The biaxial strain in the (010) plane at which the volume per atom of GaIn2Sb2As (Imm2) reaches 31.880 Å³, within 0.080 Å³, is determined from calculations with PBEsol in VASP. The settings accessible to the calculations are restricted to 0, +1.2, +2.4 and +3.6 %.

The search is started at 0 %, which yields 30.326 Å³. It is known that stretching a crystal usually gives it more volume. With the value so far too low, +2.4 % was therefore calculated next, giving 31.335 Å³. A linear estimate from the last two runs places the target at about +3.7 %. The calculation is therefore performed at +3.6 %, the closest available setting, and yields 31.885 Å³. The target value, 31.880 Å³, is thus reached within the tolerance, and the search was stopped.